## Candidates for a given band gap from crystals that contain indium

Among 11 crystals that contain indium, which one has a band gap of 1.545 eV? The tolerance is 0.100 eV. Candidates are calculated one after another with SCAN in VASP 6.6.1. Structural relaxation was done separately, using LDA. The following table gives the mean atomic mass of all candidates. These values were available before the search.

```json
[
  {"candidate": "InAgO (Cmme)", "mean atomic mass (u)": 80},
  {"candidate": "AlGa2InS6 (R3)", "mean atomic mass (u)": 47},
  {"candidate": "Al3InN4 (Pm-3m)", "mean atomic mass (u)": 31},
  {"candidate": "AlGa2In2N5 (R3m)", "mean atomic mass (u)": 47},
  {"candidate": "AlInSbP (R3m)", "mean atomic mass (u)": 74},
  {"candidate": "TiInNi (Amm2)", "mean atomic mass (u)": 74},
  {"candidate": "ZrHfIn4Si2O14 (Cm)", "mean atomic mass (u)": 46},
  {"candidate": "ScInO3 (R3c)", "mean atomic mass (u)": 42},
  {"candidate": "In5As4P (I-4)", "mean atomic mass (u)": 90},
  {"candidate": "GaIn3O6 (R3)", "mean atomic mass (u)": 51},
  {"candidate": "Ba2InSbSe5 (Cmc2_1)", "mean atomic mass (u)": 101}
]
```

Earlier results indicate a rule for crystals that contain indium. Those with a higher mean atomic mass mostly show a smaller band gap. The search relies on this rule.

We start with In5As4P. The calculation gives 0.296 eV.

The value is below the target. The next candidate needs a lower mean atomic mass. AlInSbP has 74 u and gives 0.000 eV.

Against the trend, AlInSbP gives a result further from the target. The search goes on, with mean atomic mass as a guide but not a rule. Since the value lies below the target, I choose a crystal with a lower mean atomic mass. This is AlGa2InS6 (47 u), which gives 1.595 eV.

The tolerance is met by this crystal. The search took three runs in total.